This memo tracks a search through 11 crystals that contain tungsten for a density of 17.74 g/cm³, within 0.50 g/cm³. Each candidate is run separately with PBE in the unnamed plane-wave code. The mean atomic mass of each candidate is already known and is listed below.

| candidate | structure | mean atomic mass (u) |
|---|---|---|
| CuW3 | Cu3Au type | 153.77 |
| W2S | P6_3/mmc | 133.25 |
| Mg3W | Cu3Au type | 64.19 |
| W3Si | Fm-3m | 144.90 |
| Ti3W2 | P6_3/mmc | 102.26 |
| MgW7 | P4/mmm | 163.90 |
| Rb3W | Cu3Au type | 110.06 |
| W3Si2 | P6/mmm | 121.54 |
| WPb3 | P6_3/mmc | 201.36 |
| TaW4 | I4/m | 183.26 |
| TiWSi3 | P6/mmm | 63.19 |

The choice is guided by earlier results for crystals that contain tungsten, where a higher mean atomic mass usually came with a higher density.

For the first candidate, W3Si2, the density is 10.57 g/cm³. Too low. Next is TaW4, whose mean atomic mass is higher at 183.26 u, and it gives 17.98 g/cm³. The search is done, since this crystal is the match. Total: two runs.